The task is to find the biaxial strain in the (100) plane at which SnO2 (rutile) has a band gap of 1.166 eV, within 0.040 eV, using PBEsol in GPAW 26.7.0. Calculations are available only at the following settings: -3, -1.5, 0, +1.5 and +3 %.

At 0 %, the first run yields 0.949 eV.

This is too low, and one run does not show which way to go. A second run at +3 % gives 0.670 eV.

A straight line through the last two runs reaches the target at about −2.3 %. The nearest available setting, −3 %, gives 1.403 eV.

A linear estimate from the last two runs points to about −1.1 %. The closest setting available is −1.5 %, which gives 1.142 eV.

The target of 1.166 eV is thus met within the tolerance, and the search stops here.